## Finding a crystal with a given volume per atom among crystals that contain molybdenum

Among 16 crystals that contain molybdenum, the task is to identify a crystal whose volume per atom equals 17.444 Å³ within 0.300 Å³. Each candidate in turn is calculated with PBE in GPAW. For all candidates the mean atomic mass is available in advance, as shown below.

\begin{tabular}{lrr}
\hline
candidate & structure & mean atomic mass (u) \\
\hline
W2Mo2Si7Ge & P4mm & 69.1 \\
WMoO6 & C2/m & 47.0 \\
TaW2Mo2C5 & P3m1 & 80.1 \\
MoS2O9 & P4/mmm & 25.3 \\
WMoSi2Ge2 & P4/mmm & 80.2 \\
WMo3 & P4/mmm & 117.9 \\
WMo & P2\_1/m & 139.9 \\
Ta2Mo & I4/mmm & 152.6 \\
HfMo & Cmmm & 137.2 \\
TaW2Mo3C6 & P3m1 & 75.7 \\
Mg2MoN2F & P-6m2 & 31.9 \\
Mo4SeS7 & R3m & 57.3 \\
MoSi2 & I4/mmm & 50.7 \\
WMo3N2 & Imm2 & 83.3 \\
Ta2Co3Mo3 & Amm2 & 103.3 \\
WMo3Si8 & Immm & 58.0 \\
\hline
\end{tabular}

For crystals that contain molybdenum, it is known from earlier results that the mean atomic mass and the volume per atom mostly rise together: those with a higher mean atomic mass tend to have a larger volume per atom. This served as a guide in choosing.

1. For WMo3N2, the first candidate, the volume per atom is 12.207 Å³.
2. This is too low, so a crystal with a higher mean atomic mass is tried next: Ta2Mo, whose mean atomic mass is 152.6 u. It gives 17.324 Å³.

This crystal is therefore the one that was sought, found after two runs.